The aim is to find the biaxial strain in the (0001) plane at which the in-plane stress of Si3Sn5 (P3m1) reaches -1.387 GPa, within 0.100 GPa. This is determined from MACE-MPA-0 calculations in MACE 0.3.16. Only the following settings can be computed: -1.5, -0.75, +0.75 and +1.5 %.

Starting at +1.5 %, the result is 1.257 GPa. The last result is too high. Given that more stretching needs more tensile stress, the search moves to +0.75 %. This setting yields 0.644 GPa. From a straight line through the two latest points, the target lies at about -1.73 %. At -1.5 %, the nearest setting, the result is -1.353 GPa. This meets the target within the tolerance. The search ends after three runs.